At which strain along [0001] under uniaxial stress does the band gap of Zn2TeSe (P3m1) reach 0.448 eV, within 0.007 eV? We answer this with calculations using PBE in VASP. The available settings are -3.6, -2.4, -1.2 and 0 %. Values between them cannot be run.

The first setting tried is -2.4 %, which gives 0.555 eV.

The value is above the target. With only one run we cannot tell which way to move, so we try -3.6 %. The result is 0.596 eV.

The linear estimate from the last two runs is about +0.7 %. At 0 %, the nearest available setting, the result is 0.451 eV.

This is within the tolerance, so the search ends.